Which of the crystals that contain titanium has the elastic constant C12 we need

My goal was to find, among 9 crystals that contain titanium, one whose elastic constant C12 comes to 47.97 GPa within 4.00 GPa. I ran PET-OMat-S calculations in UPET for one candidate at a time. From earlier calculations, the volume per atom of each candidate is already known:

| candidate | volume per atom (Å³) |
|---|---|
| TiH2 (I4/mmm) | 7.19 |
| TiO2 (P4_2/mnm) | 10.70 |
| TiAlInP3 (P3m1) | 22.96 |
| Ti3CrMo2N6 (P-6) | 10.31 |
| TiAl3Co4 (Im-3m) | 11.99 |
| Hf3Ti2Ge3 (P6_3/mcm) | 17.76 |
| TiCoNiSi6 (I4mm) | 14.25 |
| Ti3Ni2Mo (P4/mmm) | 14.37 |
| ZrTiTaN3 (P3m1) | 10.84 |

Earlier results for crystals that contain titanium show that those with a larger volume per atom mostly have a lower elastic constant C12, so I used that to guide my choice.

For Ti3Ni2Mo, my first calculation, I got 155.29 GPa.

The result exceeded the target, and a candidate with a larger volume per atom was chosen, TiAlInP3 at 22.96 Å³. This gave 50.01 GPa.

TiAlInP3 meets the target with 50.01 GPa. It took two runs.